We have 12 crystals of three elements, and we want the one whose bulk modulus comes to 78 GPa, give or take 3 GPa. Each candidate gets its own MACE-MPA-0+D3(BJ) calculation in MACE 0.3.16.

The table below lists the mean nearest-neighbour distance for each candidate, taken from earlier calculations.

```
candidate         mean nearest-neighbour distance (Å)
Zn2TeSe (P3m1)                                  2.504
In5As3P2 (R3m)                                  2.600
Ga8Se5S3 (P3m1)                                 2.415
GaBi3O6 (R3)                                    2.129
MgZnCl4 (C2/m)                                  2.481
Sn2Se3S (P3m1)                                  2.675
Al3GaS6 (R3)                                    2.368
CdHg4Te5 (Imm2)                                 2.836
ZrSnS4 (Imma)                                   2.569
CdPbI4 (P2/m)                                   3.060
Hf2SO (P-6m2)                                   2.372
Al5AgSe8 (F-43m)                                2.474
```

To choose the next candidate, we lean on earlier results for crystals of three elements, which show that those with a larger mean nearest-neighbour distance mostly have a lower bulk modulus.

Starting with CdHg4Te5, the bulk modulus is 39 GPa. As the result falls short of the target, In5As3P2, with a smaller mean nearest-neighbour distance of 2.600 Å, is calculated next and gives 63 GPa. If we draw a straight line through the last two points, the target sits near a mean nearest-neighbour distance of 2.453 Å. The nearest remaining candidate is Al5AgSe8, at 2.474 Å, which gives 77 GPa. This is the one, so we stop the search here.